The ionisation energy should be 5.26 eV, within 0.10 eV. Candidates: 16 films with (010) faces, calculated in turn with LDA in SIESTA 5.4.2. Known mean nearest-neighbour distances of the candidates, from earlier calculations:

```
candidate,crystal structure,film,mean nearest-neighbour distance (Å)
K2SCl2O5(010),–,"11 Å, S at the surface",1.788
SrW2O6(010),C2/m,13.2 Å,1.929
Zr2TiO6(010),–,"8 Å, Ti at the surface",1.943
HfO2(010),P2_1/c,7.8 Å,1.989
SnS(010),Pnma,8.0 Å,2.585
Cd2SnO4(010),Pbam,10.0 Å,2.104
ZrO2(010),–,"8 Å, Zr at the surface",2.009
K2PdO2(010),Immm,10.5 Å,2.199
MgZnO2(010),Cm,4.9 Å,1.895
Zr3Si3N6Cl2F4(010),–,"7 Å, Cl at the surface",1.800
Ca2SnO4(010),Pbam,9.7 Å,2.121
Zn2SeS(010),Pmc2_1,6.8 Å,2.327
LiGaO2(010),Pna2_1,9.6 Å,1.832
GeSnO4(010),Cmmm,10.0 Å,1.935
Zr3Si3Br2N6F4(010),–,"7 Å, Br at the surface",1.818
KClO3(010),–,"11 Å, O at the surface",1.741
```

Among films with (010) faces, a larger mean nearest-neighbour distance has mostly gone with a lower ionisation energy in earlier results. The search uses this to pick candidates.

Starting with Cd2SnO4(010): 6.17 eV. Too high, so a crystal with a larger mean nearest-neighbour distance is next: K2PdO2(010) (mean nearest-neighbour distance 2.199 Å). It gives 2.10 eV. From the last two results on a straight line, the target lies at about 2.125 Å in mean nearest-neighbour distance. The run on Ca2SnO4(010) (2.121 Å) gives 5.36 eV. The result is close enough to 5.26 eV, and the search ends with this crystal.